### Which crystal fits? A target volume per atom among crystals of space group P2_1/m that contain sulfur

There are 10 crystals of space group P2_1/m that contain sulfur to choose from. We look for one with a volume per atom of 19.5 Å³, within 0.5 Å³. The volume per atom is calculated with PBE in Quantum ESPRESSO, one candidate at a time. The table below lists the candidates with their known mean atomic mass.

| candidate | mean atomic mass (u) |
|---|---|
| ZrTiS4 | 44.6 |
| SnPb2S3 | 104.9 |
| BaCSNCl | 46.2 |
| Sn3S2 | 84.0 |
| PbSO3 | 57.5 |
| Cs2Na2TeS | 78.6 |
| Cd2SnS3 | 73.3 |
| SrSO3 | 33.5 |
| NaScTeS | 56.9 |
| LaLuS3 | 82.0 |

Earlier results for crystals of space group P2_1/m that contain sulfur show a trend. Those with a higher mean atomic mass mostly have a larger volume per atom. We use this to choose the next candidate.

We begin with Sn3S2, which gives 27.1 Å³. The last result is too high. We therefore try NaScTeS, whose mean atomic mass of 56.9 u is lower. This gives 24.8 Å³. This is too high. So we pick a crystal with a lower mean atomic mass: SrSO3, with 33.5 u. It gives 14.7 Å³. Draw a straight line through the last two points. It meets the target at a mean atomic mass of about 44.6 u. We take ZrTiS4, with 44.6 u, which gives 19.2 Å³. This crystal meets the tolerance. The search ends after four runs.